Finding the share of C replaced by Si that gives C (P6_3/mmc) a set mean nearest-neighbour distance

Which share of C replaced by Si gives C (P6_3/mmc) a mean nearest-neighbour distance of 2.01 Å, within 0.06 Å? Runs with MACE-MPA-0 in MACE settle it. Runs can be done only at 0, 37.5, 62.5, 87.5 and 100 %.

At 37.5 %, the first result is 1.76 Å. Too low. With a single point the direction is unknown, so we try 0 %, which gives 1.55 Å. The linear estimate from the last two runs is about 82 %, so the next run is at 87.5 %, the closest available setting: 2.20 Å. From a straight line through the last two points, the target lies at about 62 %. At 62.5 %, the nearest available setting, the run gives 1.90 Å. Result: no suitable setting. The target 2.01 Å falls between the results of the adjacent settings 62.5 % and 87.5 %, both outside the tolerance. Best is 62.5 %, with 1.90 Å, and a linear estimate gives about 72 %.